### Control of the strain along [001] under uniaxial stress to set the density of LaRh3B (Pm-3m)

We determine the strain along [001] under uniaxial stress at which the density of LaRh3B (Pm-3m) reaches 9.623 g/cm³ within 0.007 g/cm³, using MACE-MPA-0 calculations in MACE 0.3.16. Calculations are available only at the following settings: 0, +0.75, +1.5 and +2.25 %.

An initial run at +2.25 % gives 9.609 g/cm³. The current value is too low. Since stretching a crystal usually lowers its density, the next run uses +0.75 % and gives 9.673 g/cm³. The target lies between the results at +0.75 % and +2.25 %. So the next run is at +1.5 %, between them. It gives 9.642 g/cm³. The search ends without a match. Adjacent settings +1.5 % and +2.25 % bracket the target of 9.623 g/cm³, yet both results fall outside the tolerance. The nearest result is 9.609 g/cm³, from +2.25 %, and a straight line between the two reaches the target near +1.93 %.